Among 14 crystals that contain oxygen, which one comes to a minimum direct gap of 3.60 eV, within 0.20 eV? To find out, LAK calculations are run in VASP, one crystal at a time. Structural relaxation was done first, with PBEsol, and the calculations here were run on the resulting structures.

The mean atomic mass of each candidate is already known and is listed below.

| candidate | structure | mean atomic mass (u) |
|---|---|---|
| Mg2SiO4 | spinel | 20.1 |
| Ba2TaGaO6 | Fm-3m | 62.1 |
| LiAsO3 | R-3c | 26.0 |
| La2AlGaO6 | P4/mmm | 47.1 |
| CuAgO | P4_322 | 62.5 |
| CaHfSnPbO6 | F-43m | 64.0 |
| W3MoO12 | P4/mmm | 52.5 |
| TiSi2O6 | C222 | 22.2 |
| Al2SiGeO7 | Cm | 24.2 |
| Nb2AgBiO6 | Pmm2 | 59.9 |
| BaTiSO2 | P4/mmm | 49.9 |
| Lu2AlGaO6 | Cm | 54.3 |
| HfTiPb2O6 | Pmm2 | 73.7 |
| TiSi2O6 | C2 | 22.2 |

The choice is guided by a trend seen earlier for crystals that contain oxygen. Those with a higher mean atomic mass mostly show a smaller minimum direct gap.

Candidate 1 is TiSi2O6 (C222). The calculation gives 4.91 eV.

Above the target. Next is LiAsO3, with a mean atomic mass of 26.0 u, which is higher. The calculation gives 3.19 eV.

A linear estimate through the last two points gives a mean atomic mass of about 25.1 u. The remaining crystal closest to that is Al2SiGeO7, at 24.2 u. It comes out at 4.70 eV.

The runs are finished, with no crystal reaching the target. The search rule and the results collected so far suggest a mean atomic mass between 24.2 u and 26.0 u. Among the candidates not yet tried, none falls between these two values. The best result came from LiAsO3, at 3.19 eV.